This section describes a search among 12 crystals of space group I4/mmm for an effective electron mass of 0.51 mₑ, allowing 0.01 mₑ. Candidates are calculated one at a time with PBE in VASP 6.6.1. Earlier calculations provide the band gap of every candidate. These values are collected in the following table.

```
candidate      band gap (eV)
K5Sr2P3                 0.43
Ba2SrCaZr4O12           3.21
Cd4CCl4                 0.41
RbAgSe                  1.48
RbAgO                   1.42
SrLi2Nb2O7              1.59
RbAgS                   1.71
Cs2Ca2Br5Cl             4.42
Cd4CF4                  1.25
NaAgO                   1.27
Zn2SiO4                 1.43
Na2PtH4                 2.14
```

The search is guided by a trend seen in earlier results for crystals of space group I4/mmm, namely that those with a larger band gap mostly also have a larger effective electron mass. Our first calculation is for K5Sr2P3, and the result is 0.18 mₑ. The result lies below the target, and we therefore turn to a crystal with a larger band gap: Ba2SrCaZr4O12, whose band gap is 3.21 eV. It gives 0.51 mₑ. The result agrees with the target within the tolerance, so the search ends with this crystal.